The question is which of 9 crystals of two elements has a maximum zone-centre phonon frequency without LO shift of 625.9 cm⁻¹, within 5.0 cm⁻¹. The maximum zone-centre phonon frequency without LO shift is calculated with optB88-vdW in VASP, one candidate after the other. Candidates and their known mean atomic mass:

```
candidate   structure  mean atomic mass (u)
Al3Pt2          P-3m1                 94.22
TiRh        CsCl type                 75.39
FeCu3      Cu3Au type                 61.62
Cu2Se           Pn-3m                 68.69
Cu2O            Pn-3m                 47.70
TiNi3      Cu3Au type                 55.99
TiMo             Cmmm                 71.91
TiSi             Cmmm                 37.98
TiAl3            Cmmm                 32.20
```

Earlier results for crystals of two elements show that those with a higher mean atomic mass mostly have a lower maximum zone-centre phonon frequency without LO shift. This guides the choice.

The search begins with Al3Pt2, which gives 339.4 cm⁻¹. This is too low. So a crystal with a lower mean atomic mass is next: Cu2O, with 47.70 u. It gives 625.6 cm⁻¹. This crystal meets the target of 625.9 cm⁻¹. The search ends here.